The task is to find, among 11 crystals of space group P-43m, one whose Young's modulus equals 63.55 GPa within 9.00 GPa. Each candidate is calculated in turn with GPAW at the PBEsol level. The formation energy of each candidate is known from earlier calculations and is listed in the following table.

```
candidate   formation energy (eV/atom)
Zn4Te3Se                         -0.45
SiSn3C4                           0.55
Cd4SeS3                          -0.62
K5Na3S4                          -1.04
Si3SnC4                           0.08
Y3ScNi4Bi4                       -0.73
NbAg3S4                          -0.48
RbK3Na4Te4                       -0.90
Na7LiSe4                         -1.05
Zn3CdO4                          -1.32
SiGe4Sn3                          0.05
```

Earlier results for crystals of space group P-43m show that a higher formation energy mostly goes with a higher Young's modulus. This is used to guide the choice of candidates.

1. The search is begun with Cd4SeS3, for which 47.56 GPa is obtained.
2. Too low a value calls for a higher formation energy, and NbAg3S4, with -0.48 eV/atom, is calculated next, yielding 37.93 GPa.
3. Contrary to the rule of thumb, the result for NbAg3S4 moved away from the target. The formation energy is therefore not a sufficient guide, and the search is continued. As the value lies below the target, SiGe4Sn3 is selected, having a higher formation energy of 0.05 eV/atom. It gives 88.85 GPa.
4. Too high a value calls for a lower formation energy, and Zn4Te3Se, with -0.45 eV/atom, is calculated next, yielding 65.22 GPa.

This crystal is accordingly taken as the one that was looked for, and no further crystals are examined.